### Which of the crystals of 5 elements has the mean nearest-neighbour distance I am after

Goal: among 8 crystals of 5 elements, one with a mean nearest-neighbour distance of 2.434 Å, within 0.010 Å. I run SevenNet-0 in SevenNet on the candidates one after the other. Candidates with their mean atomic mass, known in advance:

<table>
<tr><th>candidate</th><th>mean atomic mass (u)</th></tr>
<tr><td>BaNaHfBiO6 (P4_2/mmc)</td><td>64.38</td></tr>
<tr><td>HfTiSiSnO8 (I-4m2)</td><td>41.76</td></tr>
<tr><td>Hf2TiSnC2O2 (Pm)</td><td>72.45</td></tr>
<tr><td>ZrHfSiGeO8 (Imm2)</td><td>41.54</td></tr>
<tr><td>BaSrMgTeO6 (F-43m)</td><td>47.28</td></tr>
<tr><td>Ag2HgGeSe2S2 (Fmm2)</td><td>88.88</td></tr>
<tr><td>HfTiTaNbB8 (Pmmm)</td><td>48.89</td></tr>
<tr><td>ZrSiGeSnO8 (Pm)</td><td>36.55</td></tr>
</table>

From what I have seen before for crystals of 5 elements, the mean atomic mass and the mean nearest-neighbour distance tend to rise together. I pick candidates on that basis.

The first candidate is BaNaHfBiO6, and its mean nearest-neighbour distance comes out as 2.254 Å. Below target. Next candidate: Hf2TiSnC2O2, mean atomic mass 72.45 u, which is higher. It gives 2.122 Å. Hf2TiSnC2O2 went the wrong way, contrary to the rule of thumb. Clearly the mean atomic mass is not the only factor. To bring the value up I chose Ag2HgGeSe2S2, whose mean atomic mass of 88.88 u is higher. Its result is 2.429 Å. Close enough to 2.434 Å. This is the one.